## Finding the strain along [001] under uniaxial stress that gives LuYSi2O7 (C2) the required volume per atom

We want the strain along [001] under uniaxial stress at which LuYSi2O7 (C2) has a volume per atom of 12.82 Å³, to within 0.01 Å³. The runs below use PET-MAD-S 1.6 in UPET 0.3.1. Only the settings -1.6, -0.8, 0, +0.8 and +1.6 % can be used here, so any value in between has to be judged from these runs.

A first calculation at 0 % returns 12.76 Å³.
At this point the result is too low. It is known that stretching a crystal usually gives it more volume. Following that, the next run uses +0.8 %, and the value there is 12.79 Å³.
The last two runs suggest, by a straight line, a setting of about +1.60 %. At +1.6 %, the closest available, the result is 12.82 Å³.
That result is close enough to the target, and the search ends.